Target: a density of 8.66 g/cm³ for Li (bcc), within 0.50 g/cm³. Calculations with PET-OMAD-S in UPET search over share of Li replaced by Ag. Only the settings 0, 25, 50, 75 and 100 % are available for runs.

The first run, at 0 %, gives 0.57 g/cm³. The first run sat at the edge of the settings and fell short. Only one side is left to try. 50 % comes next and yields 6.36 g/cm³.

On a straight line through the last two points, the target lies at about 70 %. A run at the nearest setting, 75 %, gives 8.51 g/cm³. That is close enough to 8.66 g/cm³, within tolerance, so no further run is made.